## Picking out one of the films with (010) faces by its electron affinity

Among 16 films with (010) faces, we look for one with an electron affinity of 3.36 eV, within 0.10 eV. We calculate candidates one by one with HSE06@PBE in GPAW. The structures come from an earlier relaxation with PBEsol. From earlier calculations, each candidate has the following band gap:

| candidate | crystal structure | film | band gap (eV) |
|---|---|---|---|
| AlGaIn3P5(010) | Cm | 6.0 Å | 1.2 |
| NaHO(010) | P2_1/m | 8.4 Å | 4.3 |
| Ge2TeS(010) | Cm | 9.9 Å | 1.0 |
| SiGeO4(010) | Pc | 21.2 Å | 4.9 |
| Ga2Se3(010) | Cc | 17.5 Å | 2.1 |
| MgZn2Te2Se(010) | Imm2 | 6.4 Å | 2.2 |
| Mg3Se2S(010) | Cmc2_1 | 7.2 Å | 3.8 |
| RbC2N3(010) | Pbcm | 9.8 Å | 5.6 |
| KCSN(010) | Pbcm | 9.9 Å | 5.3 |
| ZrHfO4(010) | Pc | 15.1 Å | 5.3 |
| MgSiP2(010) | Pna2_1 | 4.0 Å | 2.4 |
| SrCa3O4(010) | C2/m | 5.2 Å | 2.8 |
| ZnCd3HgTe5(010) | Cm | 6.8 Å | 2.1 |
| AlIn4As2P3(010) | Cm | 6.2 Å | 1.1 |
| Ga3SbAs2(010) | Cc | 3.6 Å | 2.2 |
| Ga2InAsP2(010) | Imm2 | 18.0 Å | 1.2 |

Among films with (010) faces, a larger band gap mostly goes with a smaller electron affinity, according to earlier results. This guides our next pick.

The first candidate is ZnCd3HgTe5(010). It gives 3.49 eV. The value is too high. Next comes MgZn2Te2Se(010), whose band gap of 2.2 eV is larger, and it gives 3.43 eV. That value matches the target, 3.36 eV, and the search ends after two runs.